### Determination of the biaxial strain in the (100) plane at which AlCuSe2 (I-42d) attains a prescribed band gap

The following question is considered: at which biaxial strain in the (100) plane is a band gap of 1.482 eV obtained for AlCuSe2 (I-42d), within 0.008 eV? It is answered by calculations with r2SCAN in the unnamed code. The settings open to calculation are restricted to -2, -1, 0, +1 and +2 %.

The starting point is 0 %, for which 1.500 eV is found. Because the value is too high and the direction of the required change is not yet known, a second calculation is performed at +2 %. The result is 1.419 eV.

The target lies between the results at 0 % and +2 %, so the next run is made at +1 %, between the two. It gives 1.459 eV. The search ends without a setting that satisfies the tolerance. The target of 1.482 eV is enclosed by the results for 0 % and +1 %, two neighbouring settings, and the smaller deviation is found at 0 %, where the value is 1.500 eV. Linear interpolation places the target at about +0.4 %.